At which biaxial strain in the (0001) plane does TaW2MoN4 (P3m1) reach a density of 12.076 g/cm³, within 0.020 g/cm³? We determine this by PET-OMAD-S calculations with UPET. Keep in mind that calculations are possible at -1.2, 0, +1.2 and +2.4 % and at no other settings.

We begin with 0 %, which yields 12.218 g/cm³. Known from physics: stretching a crystal usually lowers its density. With the current value too high, the search moves to +1.2 % and obtains 12.063 g/cm³. The target is reached within the tolerance after two runs, and the search is complete.